Calculations with PET-MAD-S 1.6 in UPET 0.3.1 are performed on one candidate at a time to find which of 12 crystals of space group I-4m2 that contain phosphorus has a bulk modulus of 45.9 GPa, within 1.0 GPa. As a starting point, the formation energy of each candidate, as determined in earlier calculations, is shown below.

```
candidate   formation energy (eV/atom)
Al2InAs2P                        −0.55
AlGa2SbP2                        −0.44
In2CuPS2                         −0.55
Al3AsP2                          −0.69
AlGa2As2P                        −0.52
LuScAsP                          −1.70
B3PN2                            −0.60
GaIn2As2P                        −0.39
Ga2InBi2P                        −0.07
AlIn2P3                          −0.48
In5As4P                          −0.38
Al8Sb4AsP3                       −0.41
```

In earlier results for crystals of space group I-4m2 that contain phosphorus, crystals with a higher formation energy were mostly found to have a lower bulk modulus, and this was taken into account in choosing the next candidate.

The first crystal examined is B3PN2, and its bulk modulus is 251.8 GPa. To lower the result, a crystal with a higher formation energy is selected: Ga2InBi2P (−0.07 eV/atom). Its calculation yields 45.4 GPa. This crystal is therefore the one that was sought, and the search was concluded after two runs.